Matching a set density within a group of crystals of four elements

We search 16 crystals of four elements for a density of 12.513 g/cm³, within 0.300 g/cm³. Each candidate needs its own calculation. These use LDA in GPAW 26.7.0.

We already have the mean atomic mass of each candidate. The table shows these values.

```
candidate    structure  mean atomic mass (u)
ZnCu2SiTe4       I-42m                 91.37
HfTiPb2O6         P4mm                 73.68
YScAl2O6         I-42m                 28.38
BaSrLi2P2         Imm2                 50.13
GaCu2BSe4          I-4                 65.44
Cd3HgTe2Se2       Pmm2                118.87
TiAlWC           P-6m2                 67.67
Mg2SiPbP4          I-4                 50.97
NaAg2PS4         P-42c                 49.74
MgPbSeS            R3m                 85.63
TiAgIrMo          Pmm2                110.98
GaWBiO6           P312                 62.06
LaTaSn2O6        Fm-3m                 65.33
TaMnAlCo         F-43m                 80.45
Sr2ZrTiO6       P4/mmm                 41.03
YTaGe2O8           I-4                 45.26
```

The choice is guided by earlier results for crystals of four elements. In those, the mean atomic mass and the density mostly increase together. A higher mean atomic mass therefore points to a higher density.

1. Sr2ZrTiO6 is calculated first. Its density is 5.407 g/cm³.
2. The result is below the target. The next candidate should have a higher mean atomic mass. We take TiAgIrMo, whose mean atomic mass is 110.98 u. It gives 12.496 g/cm³.

This crystal meets the tolerance. The search ends after two runs.